**How the electron affinity of SiGe (zinc blende) depends on thickness of a hydrogen-capped film with (110) faces: status of the search**

I am looking for the thickness of a hydrogen-capped film with (110) faces at which the electron affinity of SiGe (zinc blende) comes to 2.76 eV (within 0.03 eV), using WC in SIESTA 5.4.2. For the structures I used geometries previously relaxed with PBEsol. My runs are restricted to 3.9, 5.9, 7.9 and 9.8 Å.

I started at 5.9 Å, which gives 3.13 eV.
That is too high, but from one run I cannot yet say which way the setting should change. A second run at 3.9 Å gives 2.76 eV.
That is close enough to the target of 2.76 eV, and the search ends here.